At which biaxial strain in the (100) plane does GaFe2Co3 (P4/mmm) have a strain normal to the plane of -3.7 %, within 0.4 %? We answer this question with PET-OMat-S calculations in UPET. Our runs are limited to the settings -3, -1.5, +1.5 and +3 %.

At +1.5 %, our first run yields -1.8 %.

The current value is too high, and a crystal that is stretched in a plane usually gets thinner across it. The next setting is therefore +3 %. It returns -3.5 %. This lies within the tolerance of the target, so the search ends after two runs.